Target: a density of 3.05 g/cm³ for Al2AsP (R3m), to within 0.01 g/cm³. Variable: biaxial strain in the (0001) plane. Calculations: SevenNet-l3i5, SevenNet 0.13.0. Calculations are available only at -3, -2, -1 and 0 %.

The first run, at 0 %, gives 3.01 g/cm³. It is known that stretching a crystal usually lowers its density. As the value so far is too low, the search continued with −2 %. The result was 3.10 g/cm³. A straight line through the last two runs reaches the target at about −0.9 %. The nearest available setting is −1 %, which gives 3.05 g/cm³. This meets the target within the tolerance. No further runs were made.

Below, each run described above appears in the order it was made.

```
strain (%),density (g/cm³)
0,3.01
-2,3.10
-1,3.05
```